**Searching crystals that contain phosphorus for a given band gap**

This section looks for one among 11 crystals that contain phosphorus with a band gap of 1.0 eV, within 0.1 eV. Candidates are calculated one at a time with LDA in PySCF. These calculations start from structures relaxed with HSE06. The following table gives the mean atomic mass of every candidate. This property is known in advance.

```
candidate        structure  mean atomic mass (u)
Mg3PN                Pm-3m                    24
Cd4SiGe3As4P4           P1                    70
Ga2SbP               P-4m2                    73
SrCa2PN             P4/mmm                    43
Cd4Si3GeAs4P4           P1                    64
CdSiAsP                 Cc                    62
Ga4SbP3              P-43m                    62
BP             zinc blende                    21
GaP            zinc blende                    50
Ga4Sb3P              P-43m                    84
Cd2SiGeAs2P2            P1                    67
```

The choice is guided by earlier results. For crystals that contain phosphorus, those with a higher mean atomic mass mostly show a smaller band gap.

The first calculation is for Cd4SiGe3As4P4. Its band gap is 0.3 eV.

The result is too low. The next candidate is GaP, with a lower mean atomic mass of 50 u. It gives 1.5 eV.

Since this is too high, Cd2SiGeAs2P2 is chosen next. Its mean atomic mass, 67 u, is higher. It gives 0.6 eV.

This is too low. So the next candidate should have a lower mean atomic mass. It is CdSiAsP, with a mean atomic mass of 62 u. It gives 1.1 eV.

This crystal is the one sought. The search took four runs.